## Searching among films with (11-20) faces that contain oxygen for a chosen electron affinity

We want a crystal with an electron affinity of 4.5 eV, to within 0.1 eV, from a list of 10 films with (11-20) faces that contain oxygen. The calculations, with PBE+D3 in CP2K, go one candidate at a time. The atomic positions and cell shapes come from an earlier relaxation with PBE, a different method from the one used for the values themselves.

The starting point is the band gap of each candidate, which earlier calculations have already supplied:

```
candidate         crystal structure                   film  band gap (eV)
Al2O3(11-20)                   R-3c                  7.2 Å            3.1
LaLuO3(11-20)                  P3m1                  3.8 Å            2.9
La2SO2(11-20)                 P-3m1                  4.1 Å            2.8
RbLaO2(11-20)                  R-3m                  7.5 Å            2.1
MgZn3O4(11-20)                 P3m1                  6.6 Å            1.8
Zn6Cd2S7O(11-20)                  –  8 Å, O at the surface            1.9
ZnGeO3(11-20)                   R3c                 10.2 Å            1.1
InCuO2(11-20)                  R-3m                  5.0 Å            0.2
ZnAlInO4(11-20)                 R3m                  8.2 Å            1.6
AlInO3(11-20)                   R3c                  5.2 Å            1.5
```

Previous results for films with (11-20) faces that contain oxygen point to a pattern. Those with a larger band gap tend to have a smaller electron affinity, and this pattern steers the search.

First in line is La2SO2(11-20), with a result of 1.7 eV.

This is too low, so the next candidate should have a smaller band gap: ZnGeO3(11-20), with 1.1 eV. It gives 5.9 eV.

A straight line through the last two results puts the target at a band gap of about 1.7 eV. Of the candidates left, ZnAlInO4(11-20) comes nearest (1.6 eV), and it gives 4.5 eV.

The target of 4.5 eV has now been reached closely enough, and this crystal ends the search after three runs.